### Maximum zone-centre phonon frequency without LO shift across crystals of space group P4/nmm and the search for a target value

The question here is which of 15 crystals of space group P4/nmm has a maximum zone-centre phonon frequency without LO shift of 163.4 cm⁻¹, within 20.0 cm⁻¹. The maximum zone-centre phonon frequency without LO shift is calculated with LDA in SIESTA, one candidate at a time.

Earlier calculations give the volume per atom for every candidate, as follows:

| candidate | volume per atom (Å³) |
|---|---|
| TiAg | 16.1 |
| KCdSb | 29.5 |
| CuI | 24.4 |
| NaLiSe | 20.7 |
| FeS | 15.0 |
| TiCu | 13.3 |
| NaCuSe | 17.6 |
| NaAlSi | 19.8 |
| LiInO2 | 11.2 |
| MgO | 15.1 |
| NaAuSe | 21.9 |
| ZrSO | 13.2 |
| KMgBi | 31.5 |
| WO3 | 13.6 |
| NaZnAs | 18.9 |

For crystals of space group P4/nmm, earlier results suggest that the volume per atom and the maximum zone-centre phonon frequency without LO shift mostly move in opposite directions: a larger volume per atom tends to mean a lower maximum zone-centre phonon frequency without LO shift. I chose the candidates with this in mind. Starting with LiInO2, the result was 723.6 cm⁻¹. The value is too high, so the next choice was CuI, whose volume per atom is larger at 24.4 Å³. It came out at 182.1 cm⁻¹. Since that is close enough to 163.4 cm⁻¹, this crystal is the one the search was meant to find, and the search ends after two runs.